Task: among 10 crystals of three elements, identify one whose elastic constant C12 is 25.7 GPa to within 5.0 GPa. The elastic constant C12 is obtained with HSE06 calculations in the unnamed code, one crystal at a time. We begin with the volume per atom of each candidate, known from earlier calculations.

| candidate | structure | volume per atom (Å³) |
|---|---|---|
| Nb6CoRh | Pm-3 | 16.41 |
| NbGaN2 | P3m1 | 12.38 |
| Y3Zn2Au | P4/mmm | 23.06 |
| BaMgAl3 | I-4m2 | 25.05 |
| Al4Ni3Ru | P4/mmm | 12.12 |
| TiAl5Rh | P4/mmm | 15.92 |
| Al4GaN5 | R-3m | 8.42 |
| Ba3GaO | Pm-3m | 32.19 |
| GaNi5P | P4/mmm | 11.23 |
| SrIrAs | P6_3/mmc | 23.21 |

Among crystals of three elements, a larger volume per atom has mostly gone with a lower elastic constant C12 in earlier results, and we use this to choose. First, NbGaN2: 192.5 GPa. The value is too high. Moving to a larger volume per atom, Ba3GaO (32.19 Å³) gives 25.7 GPa. This crystal therefore meets the requirement, which ends the search.